# Finding the thickness of a film with (110) faces that gives AlP (zinc blende) a chosen band gap

This section looks for the thickness of a film with (110) faces that gives AlP (zinc blende) a band gap of 2.344 eV, allowing a tolerance of 0.050 eV. The calculations were carried out with revPBE+D3(BJ) in CP2K. All structures had first been relaxed with PBEsol, and these relaxed structures were then used for the calculations. It should be said that runs could only be carried out at 3.9, 7.7, 11.6 and 15.5 Å, and no intermediate settings were considered.

The search began with a run at 11.6 Å, giving 1.290 eV.

This is too low, and one run does not show which way to go, so a second run was made at 3.9 Å. It gives 2.323 eV. The result is within the tolerance of the target, so the search finished after two runs.